Among 10 crystals that contain nitrogen, we look for one whose Fermi velocity is 9.092 ×10⁵ m/s, to within 0.300 ×10⁵ m/s. Each candidate is calculated in turn with MS2, using GPAW 26.7.0.

Previous calculations provide the mean nearest-neighbour distance for all candidates. They are shown in the table that follows.

| candidate | structure | mean nearest-neighbour distance (Å) |
|---|---|---|
| TiN | WC type | 2.147 |
| BN | WC type | 1.799 |
| RuWCN | Pmm2 | 2.158 |
| ZrN | rock salt | 2.283 |
| TiN | rock salt | 2.117 |
| WN | WC type | 2.185 |
| NbN | rock salt | 2.195 |
| MoN | WC type | 2.174 |
| HfN | rock salt | 2.254 |
| VN | rock salt | 2.056 |

The choice is guided by what earlier results show for crystals that contain nitrogen: a larger mean nearest-neighbour distance usually comes with a higher Fermi velocity. Starting with WN, we find a Fermi velocity of 7.270 ×10⁵ m/s. The result lies below the target. We therefore turn to a crystal with a larger mean nearest-neighbour distance, namely ZrN (2.283 Å), and obtain 10.321 ×10⁵ m/s. A straight line through the last two results puts the target at a mean nearest-neighbour distance of about 2.244 Å. Of the remaining candidates, HfN comes nearest, at 2.254 Å, and it gives 11.048 ×10⁵ m/s. With HfN the value moved the wrong way. The mean nearest-neighbour distance guides the search, but it does not decide everything, and we carry on. Since the value is too high, the next candidate is NbN, with a smaller mean nearest-neighbour distance of 2.195 Å. Its result is 9.118 ×10⁵ m/s. Its result lies within the tolerance of the target, so this is the crystal sought, found after four runs.